Crystals that contain cobalt screened for a target density of states near the Fermi level

This entry records the search for a crystal, among 9 crystals that contain cobalt, with a density of states near the Fermi level of 0.98 states/eV per atom, within 0.02 states/eV per atom. The density of states near the Fermi level is calculated with PBE in VASP, one candidate at a time. For each candidate, the mean nearest-neighbour distance is available from earlier work and appears in the table below.

```
candidate    structure  mean nearest-neighbour distance (Å)
CoNi2Ge6        I4/mmm                               2.4677
MnFe4Co2Ni3       P4mm                               2.4815
FeCoB2          Pmn2_1                               1.9602
Co3PdPt2          P3m1                               2.5669
Co2NiIr           Pmm2                               2.5411
MnCoGe        P6_3/mmc                               2.4245
Mn6Co2CN        P4/mmm                               2.0714
CoNi2Cu2           R3m                               2.4861
Zr4CoCu           I422                               2.7229
```

Among crystals that contain cobalt, earlier results indicate that a larger mean nearest-neighbour distance mostly goes with a higher density of states near the Fermi level. The choice of candidates follows this trend. The first candidate is Co3PdPt2, whose density of states near the Fermi level comes out as 1.01 states/eV per atom. With the value too high, Co2NiIr is chosen next for its smaller mean nearest-neighbour distance of 2.5411 Å. The calculation returns 1.10 states/eV per atom. The result for Co2NiIr moved away from the target, contrary to the rule of thumb, which shows that the mean nearest-neighbour distance alone does not decide the outcome. The search continues. With the value too high, MnCoGe is chosen next for its smaller mean nearest-neighbour distance of 2.4245 Å. The calculation returns 0.77 states/eV per atom. From the last two results, a linear estimate suggests a mean nearest-neighbour distance of about 2.4987 Å. The nearest candidate still available is CoNi2Cu2, with a mean nearest-neighbour distance of 2.4861 Å. It returns 0.98 states/eV per atom. The result is within the tolerance, and the search ends with this crystal.